In this exercise, we look for the biaxial strain in the (001) plane at which SiGe5N8 (I-4) has a minimum direct gap of 2.723 eV, to within 0.020 eV. The calculations use r2SCAN in VASP 6.6.1. The atomic positions and cell shapes were relaxed with PBE first. You can only run the calculation at the following settings: -2, -1, 0, +1 and +2 %.

The first run, at 0 %, gives 2.496 eV.

That is too low. One run does not show which way to go, so the second run is at +2 %. It gives 2.218 eV.

Fitting a straight line through the last two runs gives about -1.6 % for the target. The next run is therefore at -2 %, the nearest available setting, and gives 2.715 eV.

This lies within the tolerance of the target, so no further runs are needed.